This search goes through 11 crystals of space group I-4 to find one with a volume per atom of 12.651 Å³, within 0.500 Å³. The volume per atom is calculated with SevenNet-l3i5+D3(BJ) in SevenNet 0.13.0, one candidate at a time.

As a starting point, the known mean atomic mass of every candidate is listed in the table below.

| candidate | mean atomic mass (u) |
|---|---|
| LaLuNb2O8 | 52.3 |
| ScAsO4 | 30.6 |
| ScTaGe2O8 | 41.6 |
| CaHfTiPbO6 | 57.0 |
| GaPO4 | 27.4 |
| AlCu2BSe4 | 60.1 |
| GaCu2BSe4 | 65.4 |
| InCu2BSe4 | 71.1 |
| TlCu2BSe4 | 82.3 |
| GaIn4Sb5 | 113.8 |
| BNO4 | 14.8 |

Since earlier results for crystals of space group I-4 show that a higher mean atomic mass mostly comes with a larger volume per atom, the mean atomic mass gives us a hint about where to look.

As a first try, InCu2BSe4 gives 20.459 Å³. Because the result is too high, we choose ScTaGe2O8, whose mean atomic mass of 41.6 u is lower. Its result is 10.144 Å³. Next, we draw a straight line through the last two results. It meets the target near a mean atomic mass of 48.8 u, so we take LaLuNb2O8, the closest remaining candidate at 52.3 u, and get 13.017 Å³. This is the crystal we were looking for, so the search is finished.